# Dependence of the minimum optical phonon frequency of BeO (P4_2/mnm) on strain along [100] under uniaxial stress

Calculations with r2SCAN+D3(BJ), performed in the unnamed plane-wave code, were used to establish at which strain along [100] under uniaxial stress the minimum optical phonon frequency of BeO (P4_2/mnm) came to 203 cm⁻¹ within a tolerance of 1 cm⁻¹. Runs were possible only at the following settings: 0, +1.5, +3 and +4.5 %.

A first calculation was carried out at 0 % and gave 185 cm⁻¹.

Because the opening run sat at an extreme of the range and its result fell short of the target, the search continued from the one side left open. Setting +1.5 % was tried next and yielded 190 cm⁻¹.

A straight line through the last two results reached the target at about +5.4 %. The nearest available setting was +4.5 %, which gave 202 cm⁻¹.

This met the target of 203 cm⁻¹ within the tolerance, and no further runs were made.